We search 10 crystals that contain indium for a volume per atom of 26.87 Å³, allowing 0.40 Å³. One candidate at a time is calculated with LDA in VASP 6.6.1. Each candidate comes with its mean atomic mass, which is already known:

| candidate | structure | mean atomic mass (u) |
|---|---|---|
| In5AgSe8 | P-42m | 93.84 |
| InP | wurtzite | 72.90 |
| InPd | CsCl type | 110.62 |
| InSe | P-6m2 | 96.90 |
| InBi | P4/nmm | 161.90 |
| LuMnIn | P-6m2 | 114.91 |
| LiIn | Fd-3m | 60.88 |
| LiIn3 | Cu3Au type | 87.85 |
| YInCu4 | F-43m | 76.32 |
| In2Bi | P6_3/mmc | 146.21 |

Earlier results hold a useful trend for crystals that contain indium. Their volumes per atom mostly rise with their mean atomic masses, so a higher mean atomic mass points to a larger volume per atom, and this guides the choice.

First comes InPd, whose volume per atom is 16.68 Å³. The value falls short of the target. A crystal with a higher mean atomic mass is next, InBi with 161.90 u, and it gives 28.50 Å³. From a straight line through the two latest results, the target lies at a mean atomic mass of roughly 154.83 u. We take In2Bi, with 146.21 u, and obtain 26.98 Å³. That meets the tolerance. The search ends here after three runs.